### Finding the pressure that gives Cd2Ag4GeSnS8 (Pm) the wanted lattice parameter c

This search concerns Cd2Ag4GeSnS8 (Pm). We want the pressure at which its lattice parameter c is 7.01 Å, within 0.01 Å. All runs use r2SCAN in VASP. The available settings are 0, 1.5, 3 and 4.5 GPa. No other values can be used.

The search starts at 0 GPa, with a result of 7.15 Å. The value so far is too high. Since pressure usually shortens the lattice parameters, we move to 3 GPa. It gives 7.04 Å.

From the last two runs, a straight line points to about 3.8 GPa. We use 4.5 GPa, the nearest available setting. The result is 7.00 Å. The result at 4.5 GPa is 7.00 Å. This is close enough to 7.01 Å, so we stop here.